**Locating the biaxial strain in the (0001) plane at which Al3AsP2 (P3m1) attains a prescribed band gap**

Calculations with PBE in Elk are used to determine the biaxial strain in the (0001) plane at which Al3AsP2 (P3m1) attains a band gap of 1.23 eV, to within 0.02 eV. Before these calculations were made, the structures had been relaxed with a different method, PBEsol. The search is confined to the settings -3.6, -2.4, -1.2 and 0 %, since these are the only ones at which a run can be made.

Starting at 0 %, one obtains 1.35 eV. The search began at an end of the available settings, where the result proved too high. With every remaining option on the opposite side, the natural next step was -2.4 %, and it produced 1.07 eV. Drawing a straight line through the last two points, one expects the target near -1.0 %. The run at -1.2 %, the nearest setting to this, yields 1.22 eV. That is close enough to 1.23 eV, so no further run is needed.